# Which of the films with (11-20) faces has the wanted electron affinity

The task was to find a crystal with an electron affinity of 3.3 eV, within 0.1 eV, among 10 films with (11-20) faces. Calculations used r2SCAN in the unnamed code, one crystal after another. Before these calculations, the structures were relaxed with PBEsol.

Earlier work had computed the band gap for all candidates. The values follow.

```
candidate         crystal structure             film  band gap (eV)
GeSn(11-20)                    P3m1  8.6 Å, H-capped            0.8
Ga2AsN(11-20)                   R3m            3.6 Å            2.4
Ga3AlAs4(11-20)                 R3m            6.0 Å            0.4
ZnHgTeSe(11-20)                 R3m            6.5 Å            1.3
Zn3Hg2S5(11-20)                 R3m            7.8 Å            1.8
AlGa4P2N3(11-20)                R3m            6.8 Å            1.6
In5As3N2(11-20)                 R3m            4.0 Å            1.7
Al2GaInP4(11-20)                R3m            7.9 Å            1.7
In2TlP3(11-20)                 P3m1            4.2 Å            1.8
MgCdSeS(11-20)                 P3m1            4.2 Å            3.3
```

Earlier results for films with (11-20) faces showed a pattern. Those with a larger band gap mostly had a smaller electron affinity. This guided the choice. A first calculation on GeSn(11-20) gave an electron affinity of 3.8 eV. Above the target. A crystal with a larger band gap was needed. We took AlGa4P2N3(11-20) (1.6 eV), which gave 3.8 eV. The result was above the target. We chose Ga2AsN(11-20), whose band gap was larger at 2.4 eV. It gave 3.3 eV. This crystal met the target of 3.3 eV. The search ended.